**Elemental crystals with a chosen Young's modulus**

Among 12 elemental crystals, one is wanted with a Young's modulus of 58.0 GPa, give or take 10.0 GPa. The Young's modulus comes from PET-OMat-S calculations in UPET 0.3.1, run for one candidate at a time. For each candidate, the mean nearest-neighbour distance is known from earlier calculations:

\begin{tabular}{lrr}
\hline
candidate & structure & mean nearest-neighbour distance (Å) \\
\hline
Sb & Pm-3m & 3.0945 \\
Ag & fcc & 2.9341 \\
Ni & fcc & 2.4784 \\
Ta & bcc & 2.8727 \\
Bi & fcc & 3.5330 \\
Rb & hcp & 5.0466 \\
Rb & fcc & 5.0560 \\
Zr & P6/mmm & 2.9926 \\
Bi & R-3m & 3.0998 \\
Fe & hcp & 2.4069 \\
Fe & fcc & 2.4448 \\
Re & hcp & 2.7550 \\
\hline
\end{tabular}

Among elemental crystals, a larger mean nearest-neighbour distance has mostly gone with a lower Young's modulus in earlier results. That is a useful guide for picking the next candidate.

The first crystal calculated is Ta. Its Young's modulus is 97.3 GPa. To bring the value down, a crystal with a larger mean nearest-neighbour distance is needed. Bi (R-3m), with a mean nearest-neighbour distance of 3.0998 Å, gives 29.2 GPa. A straight line through the last two results puts the target at a mean nearest-neighbour distance of about 3.0038 Å. Of the candidates left, Zr comes nearest, at 2.9926 Å, and gives 112.2 GPa. Too high. Moving to a larger mean nearest-neighbour distance, the next choice is Sb (3.0945 Å), which yields 67.3 GPa. The answer is Sb, at 67.3 GPa. It took four runs to get there.